### The minimum direct gap of crystals that contain indium: locating a match

Which of 12 crystals that contain indium has a minimum direct gap of 0.438 eV, within 0.090 eV? We calculate the minimum direct gap one candidate at a time with LDA in CP2K.

Each candidate comes with a known mean atomic mass, listed below.

| candidate | mean atomic mass (u) |
|---|---|
| AlIn3Sb3P (R3m) | 96 |
| Al2Ga3InP6 (P3m1) | 47 |
| ScInN2 (I-42d) | 47 |
| In2S3 (Cmc2_1) | 65 |
| Sc3InN4 (R-3m) | 38 |
| AlGa2InAs4 (P-42m) | 73 |
| AlGaInN3 (P2_1) | 42 |
| GaIn3P4 (Amm2) | 67 |
| AlGaInAs3 (P3m1) | 73 |
| Al3InP4 (Pmm2) | 40 |
| ScIn3O6 (R3) | 49 |
| Al2In5As5P2 (R3m) | 76 |

We let earlier results guide the choice: for crystals that contain indium, the minimum direct gap is mostly smaller where the mean atomic mass is higher.

The first candidate is Sc3InN4, and its minimum direct gap comes out as 1.554 eV. Too high, so we turn to a higher mean atomic mass and pick In2S3 (65 u). The result is 1.169 eV. Since the value is too high, we choose Al2In5As5P2, with a higher mean atomic mass of 76 u, and obtain 0.189 eV. Since the value is too low, we choose AlGa2InAs4, with a lower mean atomic mass of 73 u, and obtain 0.443 eV. With this the target 0.438 eV is reached, and this crystal is our answer. The search uses four runs.